We wanted to find the pressure at which Ru (hcp) had a basal-plane product of resistivity and mean free path of 5.09 ×10⁻¹⁶ Ω m², give or take 0.01 ×10⁻¹⁶ Ω m². For that we ran PBEsol in VASP. Only the settings 0, 4, 8, 12 and 16 GPa are admissible for the calculations.

The first run, at 8 GPa, gave 5.04 ×10⁻¹⁶ Ω m². That was too low, and from one run we could not tell which way to move, so we ran a second one at 12 GPa. It gave 5.00 ×10⁻¹⁶ Ω m². A straight line through the last two runs reached the target at about 3.0 GPa. The nearest setting available was 4 GPa, and it gave 5.09 ×10⁻¹⁶ Ω m². So we had hit the target within the tolerance and stopped.